Here the aim is to find, among 11 crystals of space group C2/c, one with a band gap of 4.011 eV, within 0.100 eV. The calculations use HSE06 in VASP and cover one candidate at a time. The crystal structures had been relaxed with PBEsol before these calculations.

The table lists each candidate with its mean atomic mass, which is already known.

```
candidate	mean atomic mass (u)
Cd2As3I	96.08
SrC2	37.21
LuNbO4	55.31
GaCuSi2O6	28.54
InCuSi2O6	33.05
Li2PbO3	44.85
NaNiSe2	59.91
AlCuSi2O6	24.27
LiVO3	21.18
MgC2	16.11
PdP2	56.12
```

The choice is guided by earlier results. For crystals of space group C2/c, those with a higher mean atomic mass mostly show a smaller band gap. SrC2 is the first candidate. Its band gap is 3.411 eV. The value is too low. So the search moves to a lower mean atomic mass. The next candidate is GaCuSi2O6 (28.54 u), which gives 3.753 eV. By a linear estimate, the target needs a mean atomic mass of about 22.00 u. Among the remaining crystals, LiVO3 is closest (21.18 u). It gives 3.946 eV. That matches the target. No further crystal needs to be checked.